**Picking from crystals that contain sodium by mean nearest-neighbour distance**

10 crystals that contain sodium. Looking for a mean nearest-neighbour distance of 2.07 Å (within 0.03 Å). One calculation per candidate, MACE-MPA-0 in MACE.

Mean atomic mass is already known for every candidate. Listed below.

\begin{tabular}{lrr}
\hline
candidate & structure & mean atomic mass (u) \\
\hline
NaAgGeO3 & Pmm2 & 41.9 \\
KBaNaSnO4 & P-1 & 47.8 \\
NaLiSn4O6 & P-3m1 & 50.1 \\
Na2TiPbO4 & I-4m2 & 45.6 \\
Na3ScCl6 & P2\_1/c & 32.7 \\
Ba2Na3LaO6 & P4/mmm & 48.2 \\
NaLi7B4O10 & P1 & 12.5 \\
Na4ClF3 & Pm-3m & 23.1 \\
BaNaP & P-62m & 63.8 \\
NaMgF3 & Pnma & 20.9 \\
\hline
\end{tabular}

For crystals that contain sodium, a higher mean atomic mass mostly goes with a larger mean nearest-neighbour distance. That is from earlier results. We use it to pick the next candidate.

First candidate: NaLi7B4O10. Mean nearest-neighbour distance: 1.61 Å.

This is below the target, so a crystal with a higher mean atomic mass is next: Na3ScCl6, with 32.7 u. It gives 2.60 Å.

From the last two results, a straight line points to a mean atomic mass of about 21.9 u. Ran NaMgF3 (20.9 u): 2.08 Å.

This is the one. We stop here.